Using GPAW and PBEsol, we sought the pressure at which the mean nearest-neighbour distance of Al3Cu2Ru5 (P2/m) comes to 2.5137 Å, with a tolerance of 0.0030 Å. Runs are available only at 0, 5, 10, 15 and 20 GPa.

First result: 2.5467 Å, at 0 GPa. Because pressure usually brings the atoms closer together, a result that is too high points to 10 GPa. That run gives 2.5134 Å. The target, 2.5137 Å, is met within tolerance, and the search ends.